## Pressure needed for a given volume per atom in ZrSi3O8 (R3m)

This search looks for the pressure at which the volume per atom of ZrSi3O8 (R3m) comes to 20.112 Å³, to within 0.020 Å³. WC calculations, run in SIESTA. We can compute at 0, 0.5, 1, 1.5 and 2 GPa, and at no setting in between.

First run at 0 GPa gives 20.199 Å³.

Current result: too high. Because pressure lowers the volume per atom, 1 GPa is the setting to try next. The run gives 20.021 Å³.

Drawing a line through the last two results gives about 0.49 GPa. At 0.5 GPa the result is 20.109 Å³.

The target is met within tolerance after three runs. No further runs.